# Search over strain along [0001] under uniaxial stress for a chosen minimum direct gap of AlGaInP3 (P3m1)

The question here is which strain along [0001] under uniaxial stress brings the minimum direct gap of AlGaInP3 (P3m1) to 1.088 eV, within 0.004 eV. I ran PBE in CP2K 2026.2 to find it. I used structures relaxed with PBEsol as input for these calculations. The available runs cover 0, +0.8, +1.6 and +2.4 % and nothing in between.

I start at 0 % and get 1.129 eV.

My first run used a setting at one end of the available range, and the value came out too high. That left only the settings on one side. I ran +0.8 % next, and it gave 1.114 eV.

The linear estimate from the last two points is +2.19 %. I take +2.4 % as the nearest available setting. It gives 1.047 eV.

Drawing a straight line through the last two results puts the target at about +1.42 %. At +1.6 %, the nearest setting I can use, the result is 1.087 eV.

This result meets the target within the tolerance, and four runs were enough.